## Search over biaxial strain in the (010) plane for a chosen volume per atom of Ni3PdGe4 (Pm)

For Ni3PdGe4 (Pm) we search for the biaxial strain in the (010) plane that gives a volume per atom of 13.57 Å³ within 0.01 Å³. Each run is an LDA calculation in SIESTA. Calculations can be done at -2.4, -1.6, -0.8 and 0 %, and at no other setting.

The first run, at -2.4 %, gives 13.37 Å³. Our last value was too low, and since stretching a crystal usually gives it more volume, we know where to look next. The run at -0.8 % gives 13.51 Å³. Fitting a straight line to the last two runs gives an estimate of about -0.11 %. We take 0 %, as close as we can get, and obtain 13.56 Å³. That meets the target of 13.57 Å³ within the tolerance, so no further runs are needed.